I want to find the biaxial strain in the (001) plane at which Al2GaN3 (Cmc2_1) has a band gap of 3.58 eV, within 0.01 eV. For this I use PBEsol+D3(BJ) in SIESTA. The crystal structures had been relaxed beforehand with a different method, PBEsol. For this question I work with the settings -2.4, -1.6, -0.8 and 0 % only, because those are the ones at which a run can be done.

I begin at 0 %, which gives 3.42 eV.

Since the first run sat at the edge of the range and fell short, I can only move in one direction. I take -1.6 % and obtain 3.55 eV.

That moved in the right direction, though not far enough. The next run is at -2.4 %, further on, and gives 3.58 eV.

That meets the target 3.58 eV within the tolerance, and I stop.